I look for the biaxial strain in the (001) plane at which the minimum direct gap of Si2GeN4 (Cc) comes to 3.696 eV, within 0.040 eV, using GFN1-xTB in tblite. I could only run the calculations at -2, -1, 0, +1 and +2 %.

The run at +2 % comes first and gives 3.216 eV. The first run uses the setting at one end of the range and gives a value that is too low. Only settings on one side remain, so +1 % comes next. It gives 3.467 eV. The last two runs, joined by a straight line, point to about +0.1 %. I take 0 % as the nearest setting and obtain 3.680 eV. This falls within the tolerance, so I ended the search.